Target: a formation energy of -3.2078 eV/atom (within 0.0800 eV/atom) among 9 crystals that contain hafnium. Candidates are calculated one at a time with r2SCAN using VASP. Known mean nearest-neighbour distance of the candidates, from earlier calculations:

| candidate | structure | mean nearest-neighbour distance (Å) |
|---|---|---|
| ZrHf3C4 | Pmmm | 2.3197 |
| Hf2SiSnO8 | Immm | 1.9120 |
| Hf2WMoSi8 | Cmm2 | 2.6197 |
| Sr2HfRuO6 | I4/m | 2.1235 |
| SrMgHfTiO6 | F-43m | 2.1191 |
| HfTiGe2O6 | Amm2 | 1.8979 |
| Y4ZrHfO10 | Amm2 | 2.1170 |
| Zr2HfN3 | C2/m | 2.2524 |
| HfSiO4 | Ima2 | 1.7153 |

Earlier results for crystals that contain hafnium show that those with a larger mean nearest-neighbour distance mostly have a higher formation energy. This trend guides the choice of candidates, and it applies only to crystals that contain hafnium.

The first candidate is HfTiGe2O6, with a formation energy of -2.4889 eV/atom.

Too high: the search moves to a smaller mean nearest-neighbour distance, choosing HfSiO4 (1.7153 Å). The result is -3.2422 eV/atom.

The value lies within the tolerance, so this crystal is the answer to the search.